The volume per atom of Ba3TiSn2O9 (P4/mmm) as a function of biaxial strain in the (100) plane

Calculations with PET-MAD-S 1.6+D3(BJ), run in UPET 0.3.1, were set up to find the biaxial strain in the (100) plane at which the volume per atom of Ba3TiSn2O9 (P4/mmm) reached 13.384 Å³, give or take 0.030 Å³. Only a fixed set of settings was available for the simulations: -1.6, -0.8, 0, +0.8 and +1.6 %.

Starting at 0 %, the calculation returned 13.547 Å³. With the current value too high, the search drew on a basic fact: stretching a crystal usually gives it more volume. Following it, the next run was made at -1.6 % and gave 13.251 Å³. The last two runs, joined by a straight line, pointed to roughly -0.88 %. At -0.8 %, the closest setting on offer, the result was 13.397 Å³. That was close enough to 13.384 Å³, and the search ended after three runs.